Aim: to find which of 13 crystals that contain fluorine has a heat capacity at 300 K of 24.14 J/(K·mol of atoms), within 0.20 J/(K·mol of atoms). The heat capacity at 300 K is calculated with PET-OMAD-S in UPET, one candidate at a time. The candidates and their volume per atom, as obtained in earlier calculations, are set out below.

```
candidate	volume per atom (Å³)
Ag2F (CdI2 type)	14.34
LuOF (R-3m)	12.70
CsRbF2 (P4/mmm)	24.37
BaF2 (fluorite)	19.45
RbKF2 (P4/mmm)	20.56
BaZnAsF (P4/nmm)	20.84
HgF2 (fluorite)	14.12
SrCaF4 (P4/mmm)	14.57
BaClF (P4/nmm)	22.69
PbClF (P4/nmm)	19.86
RbK3F4 (Pm-3m)	19.69
AlF3 (R-3c)	11.19
LiF (rock salt)	8.02
```

Earlier results for crystals that contain fluorine show that those with a larger volume per atom mostly have a higher heat capacity at 300 K. This guides the choice of candidates. First to be calculated is RbK3F4, with 24.97 J/(K·mol of atoms). Since the value lies above the target, BaF2 is chosen for its smaller volume per atom of 19.45 Å³. Its result is 24.20 J/(K·mol of atoms). This is the crystal that was sought, and the search ends.